The question is at which biaxial strain in the (100) plane the volume per atom of As2Te2S (C2/m) reaches 25.35 Å³, within 0.05 Å³. Calculations with PET-OMat-S+D3(BJ) in UPET answer it. Runs are available only at -1.2, 0, +1.2 and +2.4 %.

Run one is at 0 % and gives 25.04 Å³. The last result was too low. The next setting was chosen on the side indicated by a known effect. That effect is that stretching a crystal usually gives it more volume. With +1.2 %, the value is 25.35 Å³. The target of 25.35 Å³ is reached within the tolerance. The search ends here after two runs.